For Si3N4 (P31c), the biaxial strain in the (0001) plane is varied until the strain normal to the plane comes to −0.272 % within 0.050 %, with each run calculated by PBE in Quantum ESPRESSO 7.5. Runs are possible only at the following settings: -1, -0.5, +0.5 and +1 %.

A first run at −1 % comes out at 0.552 %.

Our value at this stage is too high, and a crystal that is stretched in a plane usually gets thinner across it. The next setting is therefore −0.5 %, with a result of 0.302 %.

Next, +0.5 % is chosen as the setting nearest to +0.65 %, where a straight line through the last two runs meets the target. It gives −0.271 %.

With this result inside the tolerance, no further runs are needed.